Using MACE with MACE-MPA-0, the workflow calculates the shear modulus of 9 crystals that contain phosphorus one by one until it finds a value of 33 GPa, within 1 GPa. Each candidate's formation energy has been calculated before, and the table below summarizes these results.

```
candidate	formation energy (eV/atom)
Mn3Co3AsP2 (P-62m)	-0.5044
Ga3InSb2P2 (Pm)	-0.1868
AlIn3Sb2P2 (Pmm2)	-0.1842
Al2In3As2P3 (R3m)	-0.3272
Al3BAs2P2 (Pmm2)	-0.3118
AlIn2P3 (P3m1)	-0.3362
Pt3P2Se2 (I2_13)	-0.2897
In4BAsP4 (Imm2)	-0.0270
In5Sb2P3 (Cm)	-0.1624
```

Among crystals that contain phosphorus, earlier results show that those with a higher formation energy mostly have a lower shear modulus. This guides the choice of the next candidate.

1. For Al2In3As2P3, the first crystal calculated, the shear modulus is 28 GPa.
2. The result falls short of the target, so the search moves to AlIn2P3, whose formation energy of -0.3362 eV/atom is lower. It gives 33 GPa.

This crystal is therefore the one the search was looking for, and the search ends after two runs.